Calculations with G0W0@PBE in VASP search 13 crystals of space group P3m1 that contain selenium for a band gap of 1.87 eV, within 0.09 eV. One candidate is calculated at a time. Before the calculations, all structures were relaxed with PBEsol.

The table lists the candidates with their known mean atomic mass.

```
candidate   mean atomic mass (u)
Zn4TeSe3                    78.3
NaBiTeSe                   109.6
Mg3TeSeS                    51.9
ZnBeSe2                     58.1
MgPbTeSe                   109.5
Cd2SeS                      84.0
Ca4SbAsSe                   62.3
MgZn3Se2S2                  55.3
HgPbSe2                    141.4
Cd2TeSe                    107.8
AgSbSe2                     96.9
Mg3HgSeS3                   56.1
LaYSe3                      92.9
```

Earlier results for crystals of space group P3m1 that contain selenium suggest a rule. A higher mean atomic mass mostly comes with a smaller band gap. Candidates were chosen with this in mind.

1. The search begins with AgSbSe2, which gives 0.66 eV.
2. This falls short of the target. ZnBeSe2 is chosen next, since its mean atomic mass of 58.1 u is lower. The result is 3.52 eV.
3. By a linear estimate, the target lies at a mean atomic mass of about 80.5 u. The nearest candidate left is Zn4TeSe3 (78.3 u). It gives 1.41 eV.
4. This lies below the target. A lower mean atomic mass is needed. Ca4SbAsSe has 62.3 u and gives 1.82 eV.

This crystal is the one sought. The search needed four runs in total.